Which of 12 crystals of space group C2/m has a Young's modulus of 169.4 GPa, within 8.0 GPa? We calculate the Young's modulus one candidate at a time with SevenNet-l3i5 in SevenNet 0.13.0. Earlier calculations give the volume per atom of each candidate, as the following table lists.

```
candidate      volume per atom (Å³)
Mg2ZnCdSe4                     21.3
Al4Co2NiCuRu4                  12.7
CoNiAu2Sn4                     20.1
Mg6ZnO7                         9.7
MgAl4SnO8                      10.8
HfSi3Se8                       22.7
InCuO                          17.1
Ti4NbN5                         9.9
Ca2AuO3                        14.4
CdAuP3                         20.6
Ge3Bi2Te3Se3                   29.0
Cs4AgF5                        30.8
```

Earlier results on crystals of space group C2/m guide the search. In that group, crystals whose volume per atom is larger mostly have a lower Young's modulus.

First we compute InCuO and find a Young's modulus of 29.9 GPa. The value lies below the target, so the next candidate has a smaller volume per atom: Ti4NbN5 at 9.9 Å³, giving 346.9 GPa. A straight line through the last two results places the target at a volume per atom of about 13.9 Å³. Among the remaining candidates, Ca2AuO3 comes nearest, with 14.4 Å³, and gives 98.2 GPa. Fitting a straight line to the last two results places the target at a volume per atom of about 13.1 Å³. Al4Co2NiCuRu4, at 12.7 Å³, is the closest of those left, and its result is 173.0 GPa. This meets the target 169.4 GPa, so this crystal is the one we look for. The search ends after four runs.